Among 10 tin-doped crystals that contain molybdenum, you look for a change in volume per atom of 1.1 %, with a tolerance of 0.1 %. The calculations run one by one in UPET with PET-OMAD-S. Earlier calculations give the distance to the site's neighbours for every candidate. We collect these values in the following table.

| candidate | crystal structure | defect | mean distance to neighbours (Å) |
|---|---|---|---|
| Al8NiCuMo2 | P4/mmm | Sn-doped, cell of 24 atoms | 2.88 |
| MoP | WC type | Sn-doped, cell of 36 atoms | 2.59 |
| TaAl5CuMo | P4/mmm | Sn-doped, cell of 32 atoms | 2.84 |
| TiMoN2 | P-6m2 | Sn-doped, cell of 36 atoms | 2.28 |
| NbMoN2 | P-6m2 | Sn-doped, cell of 36 atoms | 2.31 |
| Mo | bcc | Sn-doped, cell of 32 atoms | 2.78 |
| Al5CuWMo | P4/mmm | Sn-doped, cell of 32 atoms | 2.86 |
| MoC | NiAs type | Sn-doped, cell of 36 atoms | 2.29 |
| TiAl10Mo | R-3 | Sn-doped, cell of 48 atoms | 2.87 |
| Ga2Mo2C | P6_3/mmc | Sn-doped, cell of 40 atoms | 2.91 |

Earlier results for tin-doped crystals that contain molybdenum show that a larger distance to the site's neighbours mostly goes with a smaller change in volume per atom. We use this to choose the next candidate.

For Sn-doped MoP, the first candidate, you obtain 2.5 %. That is too high, so the next candidate has a larger distance to the site's neighbours: Sn-doped Ga2Mo2C, with 2.91 Å. It gives 1.1 %. The value is close enough to 1.1 %, so this crystal is the answer.